We look for the share of Ga replaced by Si that brings the lattice parameter b of Ga3Sb2As (Cmc2_1) to 22.1400 Å. A deviation of 0.0030 Å is allowed. The method is MACE-MPA-0, in MACE. The available settings are 0, 4.17, 8.33 and 16.67 %, and no others.

First run: 8.33 %. Result: 22.1837 Å.

The result is too high. To find which way to go, the next run is at 16.67 %. It gives 22.1405 Å.

The search ends here. At 16.67 %, the value is 22.1405 Å, within the tolerance.